# Target density of states near the Fermi level for Na (bcc): search over pressure

The pressure is sought at which Na (bcc) has a density of states near the Fermi level of 0.354 states/eV per atom, to within 0.005 states/eV per atom. The density of states near the Fermi level is calculated with PBEsol using VASP. Calculations are available only at the following settings: 0, 2, 4, 6 and 8 GPa.

A first calculation at 0 GPa gives 0.453 states/eV per atom. The first run used the extreme setting at one end of the available range, and its value was already too high. Only settings on one side of it could therefore bring the value down, and the next run used 4 GPa, which gave 0.386 states/eV per atom. A straight line through the last two runs reaches the target at about 5.9 GPa. The nearest available setting is 6 GPa, which gives 0.369 states/eV per atom. Linear estimation from the last two runs places the target near 7.8 GPa. The closest available setting, 8 GPa, gives 0.356 states/eV per atom. The result agrees with the target of 0.354 states/eV per atom within the tolerance, so no further runs were made.